**Finding the right strain along [11-20] under uniaxial stress for a chosen uniaxial stress in LaH2F (P6/mmm)**

At which strain along [11-20] under uniaxial stress does the uniaxial stress of LaH2F (P6/mmm) reach -1.1 GPa, give or take 0.2 GPa? Calculations with PBE in SIESTA 5.4.2 can answer that. Results can be obtained for -2, -1, +1 and +2 % and nothing in between.

The first run, at +1 %, gives 0.9 GPa. With the current value too high, we can use a simple physical fact. More stretching needs more tensile stress. Following this, the search moves to -1 % and obtains -1.0 GPa. That is within the tolerance, so the search ends here after two runs.